The aim is to identify, among 8 crystals that contain aluminium, a crystal with a formation energy within 0.030 eV/atom of -0.361 eV/atom. The formation energy is obtained with PBE+D3(BJ) in CP2K 2026.2 for a single candidate at a time.

Previous calculations have established the mean nearest-neighbour distance of all candidates. The values are collected in the table that follows.

```
candidate   structure  mean nearest-neighbour distance (Å)
Al3As2P          P3m1                                2.407
Al2InAsP4        P3m1                                2.384
AlBPN             R3m                                1.767
AlAsO4         P3_221                                1.720
Al2GaAsP2       I-4m2                                2.382
NaAlSi         P4/nmm                                2.712
Al2CuS4           R3m                                2.269
AlGa3As2N2       P3m1                                2.102
```

The selection is guided by a trend found earlier for crystals that contain aluminium: those with a larger mean nearest-neighbour distance tend to have a higher formation energy.

The first candidate is Al2CuS4, for which the formation energy comes out as -0.872 eV/atom. This is too low, so a crystal with a larger mean nearest-neighbour distance is taken next: NaAlSi, whose mean nearest-neighbour distance is 2.712 Å. It gives -0.094 eV/atom. This is too high, so a crystal with a smaller mean nearest-neighbour distance is taken next: Al3As2P, whose mean nearest-neighbour distance is 2.407 Å. It gives -0.475 eV/atom. The search is concluded with a negative result. According to the results so far and the rule applied, the mean nearest-neighbour distance of the sought crystal ought to lie in the interval from 2.407 Å to 2.712 Å. Every untried candidate lies outside it. The closest value recorded is -0.475 eV/atom, for Al3As2P.